This entry searches for the thickness of a film with (001) faces at which the minimum direct gap of CaTe (rock salt) is 2.00 eV, allowing 0.01 eV. r2SCAN calculations in VASP supply the values. The crystal structures had been relaxed with PBEsol before these calculations. The setup allows runs at 9.4, 12.6, 15.7 and 18.9 Å, with no settings in between or beyond these.

First run: at 12.6 Å, the value is 2.06 eV.

This is above the target. To see how the value responds, I run at 15.7 Å as well and get 2.00 eV.

With this result inside the tolerance, the search is complete after two runs.